**Finding the pressure that gives Pt (fcc) a target lattice parameter a**

For Pt (fcc), the pressure is varied until the lattice parameter a comes to 3.908 Å within 0.002 Å. Runs use GPAW 26.7.0 with PBEsol. Only the settings 0, 3, 6 and 12 GPa are available for runs.

Starting at 0 GPa, the result is 3.920 Å. So far the value is too high. Given that pressure usually shortens the lattice parameters, 3 GPa is run next and produces 3.907 Å. The run at 3 GPa gives 3.907 Å, which meets the target of 3.908 Å. The search took two runs. An exact value of 3.908 Å would lie at about 2.77 GPa, by interpolation.